## Matching a target longitudinal speed of sound among crystals of space group Amm2

The longitudinal speed of sound of 15 crystals of space group Amm2 is not yet known. One with 5.8 km/s, within 0.1 km/s, is wanted. They are calculated one at a time with PET-MAD-S 1.6 in UPET.

The table below gives the volume per atom of each candidate, taken from earlier calculations.

| candidate | volume per atom (Å³) |
|---|---|
| La2Mg3Cd5 | 25.29 |
| Na4Ag2SbAs | 24.45 |
| Li3AgPd2H4 | 10.28 |
| Ca2InAg | 28.52 |
| Hf3Ti2NbN6 | 10.94 |
| Ca2AgPb | 28.92 |
| Zn3CdSeS3 | 21.74 |
| Ge4SnPb3 | 31.44 |
| Ge7C | 20.97 |
| AlGaIn2SbAs3 | 27.04 |
| Be3CdSeS3 | 17.76 |
| Nb6Si2CN3 | 13.01 |
| PtRu2W | 14.48 |
| ScZr5VTe2 | 21.69 |
| TaWSi2Ge2 | 14.68 |

The candidates are crystals of space group Amm2. In earlier results for such crystals, a larger volume per atom mostly went with a lower longitudinal speed of sound. This rule guides the search.

1. The search starts with Zn3CdSeS3. The result is 4.7 km/s.
2. Since this falls short of the target, the search moves to a smaller volume per atom. TaWSi2Ge2 has 14.68 Å³ and gives 5.7 km/s.

Its value meets the target of 5.8 km/s. This is the crystal that was looked for.